Here we look for the biaxial strain in the (0001) plane at which the volume per atom of Zn2PBr (R3m) equals 23.775 Å³, within 0.050 Å³, based on PET-MAD-S 1.6+D3(BJ) calculations in UPET 0.3.1. Runs are available only at the following settings: -1, 0, +1 and +2 %.

Starting at 0 %, the calculation gives 23.032 Å³. At this point the value is too low. We know that stretching a crystal usually gives it more volume. Following that, the next choice is +1 %, and the result is 23.389 Å³.

A linear estimate from the last two runs points to about +2.1 %. The run is made at +2 %, the nearest available setting, and yields 23.759 Å³. That is within the tolerance of the target, so the search ends after three runs in total.